## What strain along [110] under uniaxial stress gives BeTe (zinc blende) the transverse strain we want?

At which strain along [110] under uniaxial stress does the transverse strain of BeTe (zinc blende) reach -0.407 %, give or take 0.040 %? Calculations with GAM in VASP 6.6.1 can answer that. The possible settings are -2.4, -1.2, +1.2 and +2.4 %. Runs at other values are not an option.

The search opens at +1.2 %, with a result of -0.213 %. The value so far is too high. Since a crystal that is stretched in one direction usually shrinks across it, the next setting to try is +2.4 %, which gives -0.431 %. That is within the tolerance, so the search ends here after two runs.